**Search over strain along [1-100] under uniaxial stress for a chosen transverse strain of CsScMo2O8 (P-3m1)**

The transverse strain of CsScMo2O8 (P-3m1) was to be brought to -0.195 %, within 0.040 %, by choosing the strain along [1-100] under uniaxial stress. Each run used PBE in the unnamed code. Runs were possible only at -1, -0.5, +0.5 and +1 %.

The search started at -0.5 %, which gave 0.180 %.
It is known that a crystal that is stretched in one direction usually shrinks across it. Because the current value was too high, +1 % was chosen next. It gave -0.355 %.
A linear estimate from the last two runs put the target near +0.55 %. The run at +0.5 %, the closest setting available, gave -0.180 %.
The result fell inside the tolerance, so no further runs were made. The search took three runs.